The aim is to find, among 11 crystals of space group I-4, one with a band gap of 2.895 eV within 0.100 eV. Candidates are calculated one by one using PBE in VASP. The volume per atom of each candidate is known from earlier calculations and is listed below.

```
candidate    volume per atom (Å³)
MgHfCu2Te4                  30.47
AlGaAu2S4                   21.51
Mg2SiSnN4                   12.47
Si5PbN8                     10.90
K2CdSiSe4                   31.23
ZrHfSiGeSe8                 22.94
ScTi2TaO8                   10.58
MgZnCd2Se4                  27.39
Sc2CdO4                     17.45
SiSnS4                      26.69
ScZrTiTaO8                  10.86
```

In earlier results for crystals of space group I-4, crystals whose volume per atom is larger mostly have a band gap that is smaller. This trend steers the search.

We begin with K2CdSiSe4, which gives 1.965 eV. Too low. The next choice is AlGaAu2S4, whose volume per atom of 21.51 Å³ is smaller, and it yields 0.295 eV. Unexpectedly, AlGaAu2S4 moves the result away from the target, indicating that more than the volume per atom is at work. Further candidates are therefore calculated. As the value falls short of the target, a crystal with a smaller volume per atom is chosen next. This is ScTi2TaO8, at 10.58 Å³, and the result is 2.850 eV. That matches the target within the tolerance, and the search stops.